### Matching a set in-plane stress for Co2NiSi6 (I4/mmm) by varying the biaxial strain in the (001) plane

To find the biaxial strain in the (001) plane giving Co2NiSi6 (I4/mmm) an in-plane stress of 2.80 GPa (tolerance 0.50 GPa), a series of PBE calculations was carried out in SIESTA. Results can only be obtained for -2.4, -1.2, +1.2 and +2.4 %.

At -2.4 %, the first calculation gives -5.22 GPa. At this stage the result is too low. It is known that more stretching needs more tensile stress, so the search moved to -1.2 %, which gave -2.42 GPa.

The last two runs, joined by a straight line, reach the target at approximately +1.0 %. The next run is therefore at +1.2 %, which gives 2.51 GPa. This lies within the tolerance, so the search ends here.